Among 12 crystals that contain tin, we seek one with a Debye temperature of 680.71 K ± 10.00 K, computing candidates in turn with r2SCAN using the unnamed plane-wave code. Earlier calculations give the volume per atom of each candidate:

| candidate | structure | volume per atom (Å³) |
|---|---|---|
| SnS | rock salt | 24.5 |
| LiCo2Sn | Heusler | 12.7 |
| Ni2CuSn3 | R-3c | 17.4 |
| HfVSn2O8 | Immm | 11.7 |
| Sn4S5 | I4/m | 24.5 |
| SnP | rock salt | 21.4 |
| Zr4Ni3PdSn4 | P-43m | 19.7 |
| HfSnO4 | Cmmm | 12.4 |
| ZrGe2SnO8 | P-1 | 10.0 |
| ZnAg2SnS4 | I-4 | 23.0 |
| Sc4Au4GeSn3 | P-43m | 21.9 |
| Zn2SnO4 | spinel | 11.5 |

Earlier results show that crystals that contain tin with a larger volume per atom mostly have a lower Debye temperature. The selection follows this trend.

The calculation begins with SnS and yields 287.39 K.

Too low. A smaller volume per atom is needed, so ZrGe2SnO8 (volume per atom 10.0 Å³) is calculated, giving 682.14 K.

With this result, the crystal matching 680.71 K is found.